The task was to determine at which strain along [1-100] under uniaxial stress ZrRuAs (P-62m) has a uniaxial stress of -2.157 GPa to within 0.500 GPa. I answered it with r2SCAN runs in the unnamed code. Only the settings -2, -1, +1 and +2 % are open to me for calculations.

Starting point: +2 %, result 4.401 GPa.

So far the result is too high. It is known that more stretching needs more tensile stress. On that basis I continued with +1 %, which gave 2.274 GPa.

A straight line through the last two runs reaches the target at about -1.1 %. The nearest available setting is -1 %, which gave -2.374 GPa.

The result lies within the tolerance of the target, so no further runs are needed.